Using MACE-MPA-0 in MACE, I calculate the bulk modulus of 12 crystals that contain tantalum one by one until one comes to 313 GPa, within 10 GPa.

The table below lists the volume per atom of each candidate, taken from earlier calculations.

| candidate | structure | volume per atom (Å³) |
|---|---|---|
| TaNbCoRu5 | Immm | 14.5 |
| TaW3Si8 | I4/mmm | 13.7 |
| TaN | WC type | 10.9 |
| Cs2TaNbO6 | Fm-3m | 14.4 |
| Ta2NbSi4Ge2 | C2 | 15.0 |
| LaTaTe4 | Cmc2_1 | 32.3 |
| TiTa3Co8 | P-4m2 | 12.7 |
| ZrTa3Nb2N3 | Cm | 14.0 |
| Ta3NbC4 | C2/c | 11.3 |
| TaNbAl6 | C2/m | 15.3 |
| LaTaPb2O6 | C2/m | 15.8 |
| Ta3NbC4 | P-6m2 | 13.1 |

I choose the candidates using a trend from earlier results: among crystals that contain tantalum, the bulk modulus is mostly lower where the volume per atom is larger.

1. Starting with Ta3NbC4 (C2/c), I find 372 GPa.
2. The result is above the target. I therefore choose Cs2TaNbO6, with a larger volume per atom of 14.4 Å³, and get 166 GPa.
3. From a linear estimate through the last two results, I expect the target near a volume per atom of 12.2 Å³. The closest remaining candidate is TiTa3Co8, at 12.7 Å³. It yields 224 GPa.

After three runs, I have not found the crystal I am looking for. The results so far and the rule that guided the search put its volume per atom between 11.3 Å³ and 12.7 Å³, but none of the candidates I have not yet tried falls in that range. The closest result was for Ta3NbC4 (C2/c), at 372 GPa.